Finding the biaxial strain in the (0001) plane that gives WS2 (P6_3/mmc) a set minimum direct gap

Which biaxial strain in the (0001) plane gives WS2 (P6_3/mmc) a minimum direct gap of 2.358 eV, within 0.020 eV? Runs with HSE06+D3(BJ) in VASP settle it. The calculations use structures relaxed previously with r2SCAN+D3(BJ). Calculations are limited to the settings -0.75, 0, +0.75 and +1.5 %.

The first run, at 0 %, gives 2.247 eV. That is too low, and one run does not show which way to go, so a second run follows at +0.75 %: 2.133 eV. A linear estimate based on the last two runs gives about -0.73 %. The closest setting available is -0.75 %, with 2.368 eV. That meets the target 2.358 eV within the tolerance. Search complete after three runs.